### Lattice parameter a of SnSiO4 (R-3m) as a function of pressure

I ran r2SCAN in VASP 6.6.1 to find the pressure at which SnSiO4 (R-3m) reaches a lattice parameter a of 5.680 Å. The tolerance was 0.006 Å. The settings available to me are 0, 2, 4 and 8 GPa, and nothing in between.

At 0 GPa, the first result is 5.741 Å.

The current value is too high. The relevant fact here is that pressure usually shortens the lattice parameters. Following it, the next setting is 2 GPa. That run gives 5.710 Å.

A straight line through the last two runs reaches the target at about 3.9 GPa. The nearest available setting is 4 GPa, which gives 5.680 Å.

That result meets the target within the tolerance. No further runs are needed.